The exercise asked which of 12 crystals of space group I4/mmm had a formation energy of -0.8770 eV/atom, within 0.0400 eV/atom. The formation energy was calculated with LDA in GPAW 26.7.0, one candidate at a time. Earlier calculations had given the mean nearest-neighbour distance for every candidate. These values are collected in the following table.

| candidate | mean nearest-neighbour distance (Å) |
|---|---|
| NbSi2 | 2.6569 |
| VSi2 | 2.5292 |
| CaPd2P2 | 2.4505 |
| Zr2TiC3 | 2.1993 |
| PdPb2 | 2.9049 |
| ZrNi2Si2 | 2.3542 |
| NiCu3 | 2.4590 |
| Li2PtH4 | 1.7909 |
| SrRh2P2 | 2.5028 |
| TaSi2 | 2.6544 |
| TiAl2 | 2.7567 |
| TaRe2 | 2.6983 |

For crystals of space group I4/mmm, earlier results indicated that a larger mean nearest-neighbour distance mostly went with a higher formation energy. We used this to choose among the candidates.

1. For the first candidate, NbSi2, the calculation gave -0.5318 eV/atom.
2. The last value exceeded the target, so ZrNi2Si2, with its smaller mean nearest-neighbour distance of 2.3542 Å, was calculated next, giving -0.9129 eV/atom.

The result was within the tolerance of the target, which identified this crystal as the one sought.